## The pressure at which AlF3 (R-3c) reaches a target mean nearest-neighbour distance

Using PET-MAD-S 1.6+D3(BJ) in UPET 0.3.1, we look for the pressure at which the mean nearest-neighbour distance of AlF3 (R-3c) comes to 1.791 Å, with a tolerance of 0.001 Å. For this question, the available settings are 0, 2.5, 5 and 10 GPa, and we cannot compute any values in between.

At 0 GPa, our first run yields 1.802 Å. So far the result is too high. We know that pressure usually brings the atoms closer together. This points to 5 GPa, which yields 1.791 Å. The result falls within the tolerance, so no further run is needed.